Searching among crystals of space group F-43m for a given shear modulus

Which of 15 crystals of space group F-43m has a shear modulus of 37 GPa, within 2 GPa? The shear modulus is calculated with PBE in SIESTA, one candidate at a time. Earlier calculations give the volume per atom for every candidate. The values are as follows.

| candidate | volume per atom (Å³) |
|---|---|
| Mg4SiSnO8 | 10.917 |
| LiMgPdSn | 17.520 |
| SnSiO4 | 23.349 |
| NaLiSiH6 | 10.036 |
| NiCu2Sn | 14.085 |
| NaIn5S8 | 24.743 |
| LiMgPtSn | 17.318 |
| TiSiO4 | 21.058 |
| CsRbMnF6 | 19.223 |
| NaGaCd2 | 21.946 |
| Li2ZnAl | 14.986 |
| HfZn4SnO8 | 12.034 |
| LiMgAuSn | 18.936 |
| MgZnRh4O8 | 11.541 |
| ZrSiO4 | 23.921 |

For crystals of space group F-43m, earlier results indicate that the shear modulus is mostly lower where the volume per atom is larger. This serves as a guide.

Starting with TiSiO4, the result is 25 GPa. The value lies below the target. Next comes LiMgPdSn, which has a smaller volume per atom, namely 17.520 Å³, and gives 38 GPa. The target was 37 GPa. This crystal meets it within the tolerance, so the search stops here.